**Searching crystals of space group P3m1 that contain nitrogen for a given elastic constant C44**

The question is which of 12 crystals of space group P3m1 that contain nitrogen has an elastic constant C44 of 123.7 GPa, within 6.0 GPa. The elastic constant C44 is calculated with MACE-MPA-0 in MACE, for one candidate at a time.

For each candidate, the formation energy is already known from earlier calculations. The following table gives these values.

\begin{tabular}{lr}
\hline
candidate & formation energy (eV/atom) \\
\hline
HfVN2 & -1.410 \\
Al5InPN5 & -0.960 \\
ZrTaNb2N4 & -1.255 \\
Zr5NbC3N3 & -1.270 \\
HgSiAsN & 0.151 \\
TaNb5N6 & -0.784 \\
Al2Ga2PN3 & -0.746 \\
Ti2Mo2CN3 & -0.755 \\
Sc2AlInN4 & -1.121 \\
TaMo5N6 & -0.315 \\
HfWN & -0.728 \\
MgZrN2 & -1.305 \\
\hline
\end{tabular}

Earlier work on crystals of space group P3m1 that contain nitrogen gives a rule. A higher formation energy mostly means a lower elastic constant C44. The search follows this rule.

Ti2Mo2CN3 is the first candidate. Its elastic constant C44 is 80.1 GPa.

The result is too low. The next candidate is Sc2AlInN4, with a lower formation energy of -1.121 eV/atom. It gives 61.5 GPa.

This is further from the target than before, although the rule of thumb said otherwise. The case of Sc2AlInN4 shows that the formation energy is not all that counts. The search goes on. As the result lies below the target, the next choice is HfVN2, with a lower formation energy of -1.410 eV/atom. It gives 124.4 GPa.

So this crystal meets the target of 123.7 GPa. The search stops.